For TaAlRu2 (Heusler), the volume per atom should reach 14.6 Å³, within 0.1 Å³. The task is to find the pressure at which this happens. Each run is a PBE calculation in SIESTA. Results can be computed for 0, 5, 10 and 15 GPa, but not for any other setting.

A first run is made at 0 GPa. It gives 14.8 Å³. So far the result is too high. Since pressure lowers the volume per atom, the next setting should be 5 GPa. The run with 5 GPa gives 14.6 Å³. This result is within the tolerance of the target. The search ends here.